Target: a density of 9.09 g/cm³, within 0.30 g/cm³. Candidates: 14 crystals of space group P-6. Method: PBEsol in VASP, one crystal per run. For each candidate the mean atomic mass is known in advance. The values are as follows.

<table>
<tr><th>candidate</th><th>mean atomic mass (u)</th></tr>
<tr><td>Sc6SiSnB</td><td>47.5</td></tr>
<tr><td>TaVCN</td><td>64.5</td></tr>
<tr><td>Ru3Mo3SiGe2</td><td>84.9</td></tr>
<tr><td>TaNb4VN6</td><td>57.3</td></tr>
<tr><td>Ni6AsP2</td><td>54.3</td></tr>
<tr><td>TiMoN2</td><td>43.0</td></tr>
<tr><td>Zr2Ru2AsP</td><td>81.7</td></tr>
<tr><td>Ti3CrMo2N6</td><td>39.3</td></tr>
<tr><td>Pd6SiGe2</td><td>90.2</td></tr>
<tr><td>Na3Ga2In3N6</td><td>45.5</td></tr>
<tr><td>LaYCl6</td><td>55.1</td></tr>
<tr><td>Ca3Cu3SbAsP</td><td>59.8</td></tr>
<tr><td>NaMgPt4</td><td>137.9</td></tr>
<tr><td>Y3CuTeSeS3</td><td>70.3</td></tr>
</table>

In earlier results for crystals of space group P-6, candidates with a higher mean atomic mass mostly showed a higher density. That trend guides the selection here. The calculation for Sc6SiSnB, our first candidate, returns 4.06 g/cm³. That is below the target, so the next candidate should have a higher mean atomic mass: Pd6SiGe2, whose mean atomic mass is 90.2 u. It gives 10.33 g/cm³. A straight line through the last two results suggests a mean atomic mass near 81.8 u. Zr2Ru2AsP, at 81.7 u, is the nearest remaining candidate and yields 8.74 g/cm³. The last two results, joined by a straight line, indicate a mean atomic mass of about 83.6 u. The next candidate is therefore Ru3Mo3SiGe2, whose mean atomic mass of 84.9 u is closest, and the calculation gives 9.84 g/cm³. Result of the search: no match. The values computed so far, read against the search rule, place the required mean atomic mass between 81.7 u and 84.9 u. None of the candidates we have not yet tried lies in that range. The value for Zr2Ru2AsP, 8.74 g/cm³, was the closest.